The aim here is to find the pressure at which Al3BN4 (Pm) has a minimum direct gap of 4.246 eV, within 0.010 eV. The minimum direct gap was calculated with PBE in VASP. Runs could be performed only at 0, 2, 4, 6 and 8 GPa.

At 0 GPa, the first calculation yields 4.175 eV.

Because the first run was made at an extreme setting and its value came out too low, the search can move in one direction only. With 2 GPa, the result is 4.244 eV.

With this, the target of 4.246 eV is met within the tolerance, and the search is finished after two runs.